Target: a volume per atom of 12.296 Å³ (within 0.007 Å³) for YSc4N5 (I4/mmm). The strain along [001] under uniaxial stress is varied and each setting is calculated with PBE in SIESTA. Calculations are available only at -1, -0.5, 0, +0.5 and +1 %.

The first run, at 0 %, gives 12.259 Å³.
So far the value is too low. It is known that stretching a crystal usually gives it more volume. Accordingly +1 % is tried next and yields 12.331 Å³.
A linear estimate through the last two points gives about +0.51 %, so the next run is at +0.5 %. It yields 12.296 Å³.
This satisfies the tolerance. No more settings are tried.